Adjusting the biaxial strain in the (0001) plane to reach a set in-plane stress in VMoN2 (P6_3/mmc)

The aim was to find the biaxial strain in the (0001) plane for which VMoN2 (P6_3/mmc) has an in-plane stress of −5.77 GPa, to a tolerance of 1.00 GPa. Calculations were carried out with PBE in VASP 6.6.1. Runs are available at -1.6, -0.8, +0.8 and +1.6 % and at no other settings.

The first run was performed at −1.6 % and gave −12.43 GPa.
It is known that more stretching needs more tensile stress. With the current value too low, the search moved to −0.8 %, where the result was −5.96 GPa.
With this value inside the tolerance, the search was concluded.